**Finding a crystal with a chosen effective hole mass among crystals that contain selenium**

Among 8 crystals that contain selenium, we want the one that reaches an effective hole mass of 0.503 mₑ, within 0.010 mₑ. We compute the effective hole mass with PBE in CP2K 2026.2, one crystal after another. Here is the minimum direct gap for each candidate, taken from earlier calculations.

```
candidate   structure  minimum direct gap (eV)
Cd6TeSe3S2         C2                    0.512
Hf3TiSe8         Pmm2                    0.541
MgGa2Se2S2         C2                    2.009
MgZnSe2            Cm                    1.575
NaAgSe         I4/mmm                    1.875
Pb6TeSe5         P3m1                    0.835
Mg4Te2SeS      P4/mmm                    1.025
CdSe         wurtzite                    0.517
```

Among crystals that contain selenium, a larger minimum direct gap mostly goes with a larger effective hole mass, judging by earlier results. That guides our choice here.

Our first calculation, for Hf3TiSe8, gives an effective hole mass of 0.274 mₑ. Too low. We move to a larger minimum direct gap and take Mg4Te2SeS, whose minimum direct gap is 1.025 eV. It gives 0.499 mₑ. The calculation for Mg4Te2SeS gives 0.499 mₑ, and that meets the target.